## Tuning the pressure of ZnO (wurtzite) through the uniaxial strain along z

To find out at which uniaxial strain along z the pressure of ZnO (wurtzite) equals −4.6 GPa to within 0.2 GPa, a series of LDA calculations was run in the unnamed code. Only the settings +0.6, +1.2, +1.8, +2.4 and +3 % were available for the runs.

At +0.6 %, the first calculation gives −1.0 GPa. Physics gives a clear hint here: stretching a crystal lowers the pressure in it. With the value too high, the next setting to try was +1.2 %, and it produced −1.9 GPa.

A linear estimate from the last two runs puts the target near +3.00 %, so I chose the nearest available setting, +3 %, where the result is −4.6 GPa. This value is sufficiently close to the target, and so no further runs were needed.